To find which of 11 crystals of three elements has a shear modulus of 68 GPa, within 5 GPa, we run MACE-MPA-0 calculations in MACE on one candidate at a time.

Here is the volume per atom of each candidate, as found in earlier calculations.

| candidate | volume per atom (Å³) |
|---|---|
| ZrCu2Hg (Heusler) | 16.543 |
| Ga2Ni3Sn2 (Cm) | 16.473 |
| TiVN (P4/nmm) | 11.007 |
| Sc5AlN6 (C2/m) | 11.044 |
| W2MoSi6 (C2/m) | 13.528 |
| Ta6CN2 (P312) | 13.727 |
| LaAg3Si2 (P6/mmm) | 20.070 |
| AlInO3 (Cc) | 15.528 |
| TaNb2Ge6 (C222) | 16.272 |
| TaVSi2 (R-3m) | 15.077 |
| In2AgAu2 (P-3m1) | 22.066 |

Among crystals of three elements, a larger volume per atom mostly goes with a lower shear modulus, according to earlier results. This helps us choose.

The calculation for Ta6CN2, the first candidate, gives 110 GPa. To come down, we choose Ga2Ni3Sn2, whose volume per atom is larger, at 16.473 Å³. Its result is 38 GPa. Draw a straight line through the last two results: it reaches the target at a volume per atom of about 15.329 Å³. Among those left, AlInO3 with 15.528 Å³ is nearest. Its result is 38 GPa. The result is below the target, so we move to a smaller volume per atom. The crystal TaVSi2, at 15.077 Å³, gives 65 GPa. This crystal meets the target within the tolerance, and the search ends after four runs.